This section determines, by MACE-MPA-0 calculations in MACE, the biaxial strain in the (010) plane for which the volume per atom of ScAl2GaN4 (Cm) is 11.969 Å³, within 0.020 Å³. No settings other than 0, +0.8, +1.6 and +2.4 % are accessible to calculation.

Starting at +2.4 %, the calculation gives 12.235 Å³.

At this stage the result was too high. It is known that stretching a crystal usually gives it more volume. Accordingly, the search moved to +0.8 %, where the calculated value was 11.969 Å³.

This satisfies the tolerance. In total the search comprised two runs.